The strain normal to the plane of KAlSiO4 (P6_3) depends on the biaxial strain in the (0001) plane. We look for the setting that gives -0.3 %, within 0.1 %. Each run uses PBEsol in VASP. Our data set gives results at -2, -1, +1 and +2 % only.

Run one uses +2 % and yields -0.6 %.

Physics points the way here: a crystal that is stretched in a plane usually gets thinner across it. With the value too low, we pick -1 %. The result is 0.3 %.

We draw a straight line through the last two results. It hits the target near +1.0 %. We run at +1 %, the closest setting, and get -0.3 %.

That is close enough to -0.3 %, and we stop here after three runs.